**Finding the biaxial strain in the (001) plane that gives TaNbAsP (Imm2) a chosen volume per atom**

This section determines the biaxial strain in the (001) plane that brings the volume per atom of TaNbAsP (Imm2) to 16.403 Å³ within 0.030 Å³. The calculations use MACE-MPA-0 in MACE. Our calculations admit no settings other than -1.5, -0.75, 0, +0.75 and +1.5 %.

The search opens with a run at 0 %. It yields 16.514 Å³.

So far the value is too high. Given that stretching a crystal usually gives it more volume, the search turns to −0.75 %, where the calculation yields 16.389 Å³.

Here the result reaches the target of 16.403 Å³ within the tolerance, and the search ends.

An interpolation between the runs puts the exact value of 16.403 Å³ near −0.666 %.